Here the question is which of 17 crystals of space group P3m1 that contain phosphorus reaches a Young's modulus of 101.67 GPa, within 3.00 GPa. The candidates are calculated with MACE-MPA-0 in MACE, one at a time.

The table below lists the volume per atom of each candidate, taken from earlier calculations.

```
candidate    volume per atom (Å³)
GaB2P3                     14.224
Al6As5P                    23.031
Sc2AlGaP4                  23.595
TaCrWP3                    14.029
AlIn2Sb2P                  30.441
AlIn5As2P4                 26.527
AlGaTlP3                   22.898
GaIn5As5P                  28.311
In2AsP                     28.084
GaInP2                     23.854
In3AsPN                    23.619
AlGaBP3                    17.744
GaIn2P3                    24.838
Ga3AsP2                    21.761
AlGa2PN2                   13.899
Al2In2Sb2PN                25.444
Al3In3P4N2                 19.788
```

For crystals of space group P3m1 that contain phosphorus, a larger volume per atom has mostly gone together with a lower Young's modulus in earlier results. We use this to decide which candidate to try.

The first candidate is AlGa2PN2, with a Young's modulus of 144.16 GPa. This is above the target. A larger volume per atom should help. AlGaBP3 has a volume per atom of 17.744 Å³, and its result is 100.17 GPa. With this result the search ends: this crystal is the one that was looked for.